### Effect of biaxial strain in its plane on the minimum direct gap of Hf2Se3S (single layer)

At which biaxial strain in its plane does the minimum direct gap of Hf2Se3S (single layer) equal 1.063 eV, within 0.030 eV? The question is answered by PBEsol calculations in SIESTA. These calculations used structures relaxed in advance with PBE. Calculations can be carried out only at the following settings: 0, +1.5, +3 and +6 %.

The initial run is made at +1.5 % and gives 0.902 eV. The value lies below the target. To establish the direction, a second run is made at +3 %, with the result 1.062 eV. As this is within the tolerance of the target value, no further runs were made. The search required two runs.